Among 13 crystals that contain niobium, we look for a volume per atom of 16.664 Å³, allowing 0.300 Å³. Candidates are calculated one after another with LDA in SIESTA 5.4.2.

For all candidates, the mean atomic mass is known in advance:

| candidate | structure | mean atomic mass (u) |
|---|---|---|
| TaNbP2 | Pc | 84 |
| TaNbC | P-3m1 | 95 |
| Nb3Mo | Fm-3m | 94 |
| Nb3Cu2TeS6 | Amm2 | 60 |
| NbW3 | Cu3Au type | 161 |
| NbMo | R-3m | 94 |
| HfNbAlC | P-3m1 | 78 |
| Nb2CN | C2/m | 53 |
| Nb2Bi2Te3Se5 | Pm | 115 |
| ZrNbCN | R3m | 53 |
| Hf3NbAlSi3 | Pm | 92 |
| ZrHfNb2O8 | I-4 | 49 |
| Nb4SiCN2 | C2/m | 55 |

Earlier results for crystals that contain niobium show that those with a higher mean atomic mass mostly have a larger volume per atom, which guides our choice among them. Our first calculation, for TaNbP2, yields 15.255 Å³. The value is too low, and Nb3Mo, having a higher mean atomic mass of 94 u, is therefore examined. It gives 16.602 Å³. This is the crystal we were after, which completes the search.